The question addressed here is at which biaxial strain in the (0001) plane the density of states near the Fermi level of TiWSe3S (P3m1) comes to 0.30 states/eV per atom, allowing a deviation of 0.01 states/eV per atom. Calculations with LDA, run in GPAW 26.7.0, are used to answer it. Structural relaxation was done in a separate, earlier step with PBE+D3(BJ), and the values here were computed on the resulting structures. Because runs are possible only at -4.5, -3, -1.5 and 0 %, any setting outside this list lies beyond what the data set can address.

The search begins at 0 %, where the result is 0.23 states/eV per atom. The search began at one end of the settings, where the result turned out too low. Only one direction was left open after that, and the following run, at −1.5 %, gave 0.26 states/eV per atom. A straight line through the last two runs reaches the target at about −3.5 %. The nearest available setting is −3 %, and the run there gives 0.29 states/eV per atom. With this the search was complete, since the result is within the tolerance.

Each run mentioned in this section appears in the table below, arranged in the order of execution.

| strain (%) | DOS within 0.2 eV of the Fermi level (states/eV per atom) |
|---|---|
| 0 | 0.23 |
| −1.5 | 0.26 |
| −3 | 0.29 |